At which share of P replaced by As does the lattice parameter b of GaIn2P3 (Imm2) reach 12.3269 Å, give or take 0.0400 Å? Calculations with r2SCAN in VASP can answer that. The possible settings are 0, 16.7, 50, 83.3 and 100 %. Runs at other values are not an option.

To begin with, a run at 0 % gives 12.1944 Å. The opening run sat at one end of the range of settings, and its value was too low. With only one direction left to explore, we move to 50 %, which produces 12.4314 Å. The linear estimate from the last two runs is about 28 %. The nearest setting to that is 16.7 %, and the run there gives 12.2518 Å. The target of 12.3269 Å turns out to lie in a gap between two neighbouring settings, 16.7 % and 50 %. Neither result is within the tolerance, so no setting qualifies. The closer one is 16.7 %, with 12.2518 Å, and a straight-line estimate between them places the target at about 31 %.